## Solving for strain along [110] under uniaxial stress: the volume per atom of Cs2AgSbI6 (P4/mmm)

Which strain along [110] under uniaxial stress yields a volume per atom of 45.387 Å³ (within 0.010 Å³) for Cs2AgSbI6 (P4/mmm)? We answer with PBE calculations in VASP 6.6.1. Runs are possible at -2.25, -1.5, -0.75 and 0 %, and at no other setting.

The search begins at 0 %, which gives 45.558 Å³. We know that stretching a crystal usually gives it more volume. With the current value too high, this points to -0.75 %, which yields 45.474 Å³. The last two runs, joined by a straight line, reach the target near -1.53 %. The run at -1.5 %, the nearest setting, returns 45.385 Å³. That is close enough to the target 45.387 Å³, and the search ends. It takes three runs in total.